## AlGa2In2P5 (Cm): adjusting biaxial strain in the (010) plane to reach a wanted density

At what biaxial strain in the (010) plane does the density of AlGa2In2P5 (Cm) come to 3.86 g/cm³, within 0.01 g/cm³? Calculations with GFN1-xTB in tblite 0.8.0 will settle this. The calculations are limited to a fixed set of settings, namely -2, -1, 0, +1 and +2 %, and no values in between are available.

Starting at 0 %, we find 3.91 g/cm³.

The value so far is too high. Since stretching a crystal usually lowers its density, the next setting should lie on the side this indicates, and so we take +2 %, which gives 3.81 g/cm³.

From a linear estimate based on the last two runs, the target should lie near +1.0 %. The run at +1 %, as close as the settings allow, gives 3.86 g/cm³.

This result is within the tolerance, so the search is finished.

The following table gathers the runs from the preceding steps, kept in their original order.

```
strain (%)  density (g/cm³)
0                      3.91
2                      3.81
1                      3.86
```